The question is which of 9 crystals of space group R-3 has a Debye temperature of 745.8 K, within 10.0 K. The Debye temperature is calculated for one candidate at a time with LDA in VASP. The following table lists the candidates together with the mean atomic mass of each, already known.

```json
[
  {"candidate": "MgSnO3", "mean atomic mass (u)": 38.2},
  {"candidate": "MgTiO3", "mean atomic mass (u)": 24.0},
  {"candidate": "Li2ZrMoO6", "mean atomic mass (u)": 29.7},
  {"candidate": "YAlO3", "mean atomic mass (u)": 32.8},
  {"candidate": "ScAlO3", "mean atomic mass (u)": 24.0},
  {"candidate": "ScInO3", "mean atomic mass (u)": 41.6},
  {"candidate": "TeSeO6", "mean atomic mass (u)": 37.8},
  {"candidate": "Ba6Na2BiSbO12", "mean atomic mass (u)": 63.3},
  {"candidate": "La2YAlO6", "mean atomic mass (u)": 49.0}
]
```

In earlier results for crystals of space group R-3, the mean atomic mass and the Debye temperature mostly move in opposite directions, a higher mean atomic mass corresponding to a lower Debye temperature. This trend directs the search. The first candidate is TeSeO6, whose Debye temperature comes out as 664.4 K. The value lies below the target. Choosing a lower mean atomic mass, the next candidate is Li2ZrMoO6 at 29.7 u, giving 630.5 K. Against the expected tendency, Li2ZrMoO6 lies further from the target than the previous candidate. The mean atomic mass is thus not the only factor, and the search goes on. Since the value is too low, the search moves to a lower mean atomic mass and takes MgTiO3 (24.0 u), which yields 750.8 K. The crystal thus meets the target of 745.8 K, and no further candidate is examined.